For YCr5Fe7 (Imm2), the task is to tune the biaxial strain in the (001) plane until the volume per atom is 12.01 Å³, within 0.03 Å³. Each setting is calculated with PBEsol in VASP 6.6.1. We can run the calculation at -2, -1, 0, +1 and +2 %, but not at settings between these values.

At -2 %, the starting point, the result is 11.56 Å³. Our current value was too low. Physics helps here: stretching a crystal usually gives it more volume. That fixes the side of the next setting, -1 %, and the run there gave 11.71 Å³. Taking a straight line through the last two runs, we expect the target near +1.0 %. The run at +1 %, the nearest setting available, gives 12.02 Å³. That meets the target of 12.01 Å³ within the tolerance, which ends the search after three runs.